Using SevenNet-0 in SevenNet, we calculate the shear modulus of 8 crystals that contain cadmium one by one until a value of 28.11 GPa, within 2.00 GPa, turns up. Earlier calculations give the following values of formation energy for the candidates:

| candidate | structure | formation energy (eV/atom) |
|---|---|---|
| MgZn2CdO4 | Ima2 | -1.6122 |
| ZnCdSiO4 | Imma | -1.6823 |
| In2Cd3GeO8 | Cm | -1.3604 |
| CdSnP2 | Amm2 | -0.0685 |
| MgZn2CdS4 | Cm | -0.9004 |
| MgZn2CdO4 | Cm | -1.6338 |
| ZnGa4CdO8 | F-43m | -1.7262 |
| Cd3Hg3Se2S4 | Cm | -0.3881 |

Earlier results for crystals that contain cadmium show that those with a higher formation energy mostly have a lower shear modulus. We use this to guide the choice.

Candidate one: MgZn2CdO4 (Cm). Result: 33.46 GPa. The value is above the target. A higher formation energy is therefore sought, and In2Cd3GeO8 (-1.3604 eV/atom) is calculated next, giving 27.35 GPa. This is the crystal we were looking for, so the search ends here.